### A crystal with a wanted transverse speed of sound among crystals of space group P4/mmm

Using VASP 6.6.1 and PBE, the transverse speed of sound of 12 crystals of space group P4/mmm is calculated candidate by candidate until one reaches 3.6 km/s within 0.1 km/s. Before starting, we collect the mean nearest-neighbour distance of each candidate from earlier calculations in a table.

```
candidate	mean nearest-neighbour distance (Å)
IrRu	2.7075
FeSi2	2.3489
Ba2SeS	3.2731
InAlN2	2.2250
TiNbH4	1.9358
AgAu	2.9097
PdRu	2.7071
HfTiCN	2.2168
CoPt	2.6629
Zr2CN	2.3243
Al3RhIr2	2.6021
SrZrAl2O6	1.9971
```

For crystals of space group P4/mmm, a larger mean nearest-neighbour distance mostly goes with a lower transverse speed of sound, as earlier results show. We use this to choose.

To start, we take AgAu, which gives 1.4 km/s. To bring the value up, the next candidate has a smaller mean nearest-neighbour distance: HfTiCN (2.2168 Å). It returns 4.5 km/s. By a straight line through the two latest results, the target lies near a mean nearest-neighbour distance of 2.4180 Å. Trying FeSi2 (2.3489 Å) gives 5.0 km/s. The value for FeSi2 went the wrong way, which shows that mean nearest-neighbour distance alone does not decide the outcome. We go on. To bring the value down, IrRu is calculated (mean nearest-neighbour distance 2.7075 Å, larger): 3.6 km/s. This is the crystal we were looking for, so the search ends.